This entry tracks a search over biaxial strain in the (001) plane for ZrTiSi2Ge2 (P2). The target is an in-plane stress of 2.30 GPa within 0.30 GPa, and each run uses r2SCAN in VASP. Available settings for the runs: -1, -0.5, +0.5 and +1 %, and no others.

Run 1, at -0.5 %, comes out at -1.40 GPa. Result too low at this point. It is known that more stretching needs more tensile stress. Following that, +1 % was tried and gave 2.50 GPa. This meets the tolerance. Search finished. An exact 2.30 GPa would lie at roughly +0.923 %, by interpolation between the runs.